Which of 15 crystals that contain sulfur has a mean nearest-neighbour distance of 2.326 Å, within 0.040 Å? The mean nearest-neighbour distance is calculated for one candidate at a time with r2SCAN+D3(BJ) in the unnamed code.

Known values of mean atomic mass for the candidates are as follows.

```
candidate          mean atomic mass (u)
TaNbS4 (P-6m2)                    67.02
GeSnSe2S2 (Pm)                    68.90
ReW3S8 (Pmm2)                     82.85
VMo3S8 (Pm)                       49.61
Cd3TeS2 (I-4m2)                   88.16
SiTeS (Ima2)                      62.58
H5C5SN3 (P-1)                      9.94
NbSbS4 (I-4)                      57.15
NbSnS4 (P-6m2)                    56.64
Al2In2S5O (C2)                    45.99
TiNbS4 (P-6m2)                    44.84
CS2 (Pnma)                        25.38
CS2 (Pbcn)                        25.38
Hg6Se5S (R3)                     135.87
ZrHf3TeSe3S4 (Cm)                 93.29
```

In earlier results for crystals that contain sulfur, those with a higher mean atomic mass mostly showed a larger mean nearest-neighbour distance. Candidates are chosen with this in mind. H5C5SN3 is taken first and gives 1.182 Å. To raise the result, Cd3TeS2, with a higher mean atomic mass of 88.16 u, is calculated next: 2.594 Å. A straight line through the last two results puts the target at a mean atomic mass of about 73.31 u. Of those left, GeSnSe2S2 comes nearest (68.90 u) and gives 2.513 Å. The value is too high. NbSbS4 is calculated next, because its mean atomic mass of 57.15 u is lower. The result is 2.336 Å. This meets the target of 2.326 Å within the tolerance, so the crystal is the one looked for.